## Searching crystals of three elements for a target Debye temperature

Task: among 13 crystals of three elements, find one with a Debye temperature of 443.4 K, within 10.0 K. I compute one candidate at a time, using PBEsol in the unnamed code.

The volume per atom of every candidate is already known from earlier calculations. I list them here.

| candidate | structure | volume per atom (Å³) |
|---|---|---|
| Ca2PtO4 | Pbam | 12.4 |
| BaCaH4 | Pmn2_1 | 14.5 |
| HfZn3Al3 | R-3m | 17.6 |
| Ga2SbP | I-42d | 23.9 |
| Si3Ge4Sn | P-43m | 22.9 |
| Sr5Br8Cl2 | P4/n | 29.8 |
| InAgSe2 | R-3m | 21.7 |
| SrZnF4 | Cmc2_1 | 13.6 |
| Ba2Nb2O7 | C2/m | 20.0 |
| Al3NiCu2 | P-3m1 | 12.4 |
| Ta2Al3Ir | P6_3/mmc | 15.1 |
| Y5In3O12 | P1 | 13.2 |
| V3CN2 | Immm | 8.6 |

Earlier results for crystals of three elements show that those with a larger volume per atom mostly have a lower Debye temperature. I use this to choose candidates.

1. I start with InAgSe2. Its Debye temperature comes out at 194.4 K.
2. Below target. The next choice is Y5In3O12, with a smaller volume per atom of 13.2 Å³, giving 442.1 K.

This is the crystal I was looking for.